We look among 9 films that contain silicon for one whose ionisation energy is 4.387 eV, to within 0.200 eV. Each candidate is calculated separately with PBEsol in CP2K. Earlier calculations give the band gap for each candidate, as follows.

```
candidate        crystal structure              film  band gap (eV)
Si3PbC4(11-20)                P3m1             8.1 Å           0.18
HfSiC2(11-20)               P6_3mc             6.7 Å           1.01
HfSiO4(010)                   Cmmm            13.0 Å           1.60
Ca2Si(111)            antifluorite             4.1 Å           0.78
Al2SiO5(001)                  Cmcm             9.1 Å           5.12
SiGeO4(110)                 I4_1md             6.5 Å           2.95
SiGe(110)              zinc blende  17.7 Å, H-capped           0.83
TiSiO4(110)                   Imm2             9.7 Å           0.87
CaAl2Si2(11-20)              P-3m1             4.1 Å           0.73
```

Earlier results for films that contain silicon show that those with a larger band gap mostly have a higher ionisation energy. That guides the choice here. First candidate: HfSiO4(010). Its ionisation energy comes out at 7.460 eV. Too high. So next a crystal with a smaller band gap: CaAl2Si2(11-20), whose band gap is 0.73 eV. It gives 4.683 eV. Since that is too high, we pick a crystal with a smaller band gap, namely Si3PbC4(11-20) at 0.18 eV. It gives 4.189 eV. That fits, so the search stops with this crystal after three runs.